Search among crystals of space group R3m for a target band gap

A band gap of 2.831 eV, within 0.100 eV, is the target of this search among 10 crystals of space group R3m. For each candidate, the band gap is obtained from a separate r2SCAN+D3(BJ)-ATM calculation in the unnamed code. Below, each candidate is listed with its volume per atom from earlier calculations.

\begin{tabular}{lr}
\hline
candidate & volume per atom (Å³) \\
\hline
GaSe & 24.727 \\
BaSrTi2O6 & 12.376 \\
Mg3ZnSiSnO8 & 10.370 \\
GaS & 21.686 \\
Al2GaIn2Sb5 & 31.176 \\
WTeS & 21.632 \\
InGaZnO4 & 11.579 \\
Mg3CdSiSnO8 & 10.976 \\
Ga4In4Bi3SbAs4 & 29.447 \\
BaTiO3 & 12.900 \\
\hline
\end{tabular}

Among crystals of space group R3m, earlier results show that the band gap is mostly smaller where the volume per atom is larger. The candidates are chosen with this in mind.

The calculation of GaS is carried out first and gives 1.940 eV. This result is below the target, so a crystal with a smaller volume per atom is taken next: BaTiO3, whose volume per atom is 12.900 Å³. It gives 2.804 eV. The search is complete after two runs: BaTiO3 gives 2.804 eV, which meets the target of 2.831 eV.